The task is to find a crystal with a formation energy of −2.52 eV/atom, within 0.08 eV/atom, among 12 crystals of space group Imm2 that contain oxygen. Each candidate is calculated separately with MACE-MPA-0 in MACE. The following table gives the volume per atom of the candidates. The values come from earlier calculations.

```
candidate     volume per atom (Å³)
ScAlBi2O6                    13.17
Zn6SnO7                      13.27
ZnSiO3                        9.16
MgZn4S3O2                    16.87
LaScAl2O6                    10.54
TiSnPb2O6                    13.63
Ba3In2Se3O3                  26.24
Mg3CdSn2O8                   12.58
CaHfAl2O6                    10.22
Ca6SiGeO2                    21.64
Sn2Pb4Bi2O13                 15.77
Mg3ZnO4                      11.38
```

Among crystals of space group Imm2 that contain oxygen, a larger volume per atom has mostly gone with a higher formation energy in earlier results. The search uses this to choose among the candidates.

1. Starting with Zn6SnO7, we obtain −1.46 eV/atom.
2. The result exceeds the target. We therefore turn to CaHfAl2O6, whose volume per atom of 10.22 Å³ is smaller. Its value is −3.25 eV/atom.
3. Through the two latest results we draw a straight line, which meets the target near a volume per atom of 11.46 Å³. We take Mg3ZnO4, with 11.38 Å³, and obtain −2.47 eV/atom.

With this result the target is met within the tolerance. This crystal is the answer, and the search took three runs.